### Finding the pressure at which AlGaInN3 (P3m1) reaches a target density

We want the pressure at which AlGaInN3 (P3m1) has a density of 5.62 g/cm³. A tolerance of 0.01 g/cm³ is allowed. The runs use PBE in Quantum ESPRESSO. The available settings are 0, 1.5, 3 and 6 GPa. No other values can be run.

We start at 0 GPa. The result is 5.51 g/cm³. The current result is too low. We know that pressure raises the density. So we move to 1.5 GPa. The result there is 5.56 g/cm³. From the last two runs, a linear estimate gives about 3.3 GPa. The closest setting we can use is 3 GPa. This gives 5.61 g/cm³. The result lies within the tolerance, so the search is over.